Screening crystals that contain lead for a target minimum direct gap

The goal was to identify which of 10 crystals that contain lead has a minimum direct gap of 1.049 eV to within 0.060 eV. For this purpose, the minimum direct gap was calculated with PBEsol in Quantum ESPRESSO, one candidate after another.

Earlier calculations provide the formation energy for each candidate, and these values are collected in the following table.

| candidate | structure | formation energy (eV/atom) |
|---|---|---|
| Zn2Pb3Se2S3 | R3m | -0.43 |
| CdPbSe2 | R-3m | -0.50 |
| Sn2Pb3Te4Se | Cm | -0.36 |
| CaZr2PbO6 | Amm2 | -2.94 |
| MgZr2PbO6 | P4/mmm | -2.55 |
| CsRbPb2Cl6 | P4/mmm | -1.52 |
| Cd2PbS3 | I-4m2 | -0.49 |
| Ta2Sn2Pb4O13 | Imm2 | -1.97 |
| Zr2SiPbO8 | I-4m2 | -2.56 |
| Cd5PbSe3S3 | Cm | -0.53 |

Since earlier results for crystals that contain lead show that a smaller minimum direct gap is mostly found where the formation energy is higher, the search was directed accordingly.

The initial calculation, for Cd2PbS3, gives 1.201 eV.

This is above the target, so we turned to a crystal with a higher formation energy, namely Sn2Pb3Te4Se (-0.36 eV/atom), which gives 0.197 eV.

As the value lies below the target, the search continued with Zn2Pb3Se2S3, which has a lower formation energy of -0.43 eV/atom and gives 1.014 eV.

This crystal is therefore the one sought, and the search ended after three runs.